The question is which of 15 crystals of two elements has a transverse speed of sound of 3.181 km/s, within 0.100 km/s. The transverse speed of sound is calculated with r2SCAN in VASP 6.6.1, one candidate at a time.

For each candidate, the mean nearest-neighbour distance is known from earlier work. The table lists them.

```
candidate     structure  mean nearest-neighbour distance (Å)
ScPd3        Cu3Au type                               2.8149
FeCo3        Cu3Au type                               2.5004
SnO2               Pbcn                               2.0381
La2O3              R-3c                               2.3984
LaB6              Pm-3m                               1.8589
VMo3              Fm-3m                               2.6938
CaCd3        Cu3Au type                               3.2629
OsSe2              Pnnm                               2.4628
CoSi              P2_13                               2.2937
CaGe2            P6_3mc                               2.6941
ThAu               Cmcm                               3.0220
Gd2O3             P-4m2                               2.3024
Rh2Bi      antifluorite                               2.6694
ScCu          CsCl type                               2.8083
CuCl        zinc blende                               2.3200
```

For crystals of two elements, previous results suggest that the mean nearest-neighbour distance and the transverse speed of sound tend to move in opposite directions. So a candidate with a larger mean nearest-neighbour distance is likely to have a lower transverse speed of sound.

For ScPd3, the first one tried, the transverse speed of sound is 2.621 km/s. The result is below the target, so I moved to a crystal with a smaller mean nearest-neighbour distance, namely Rh2Bi (2.6694 Å). That gives 1.778 km/s. The result for Rh2Bi moved away from the target. The mean nearest-neighbour distance is a guide here, not the whole story. We are below the target, so I chose CoSi, which has a smaller mean nearest-neighbour distance (2.2937 Å). The calculation gives 4.404 km/s. A linear estimate from the last two results suggests a mean nearest-neighbour distance of about 2.4687 Å. Among those left, OsSe2 is closest with 2.4628 Å. Its result is 3.136 km/s. So this crystal is the one, found after four runs.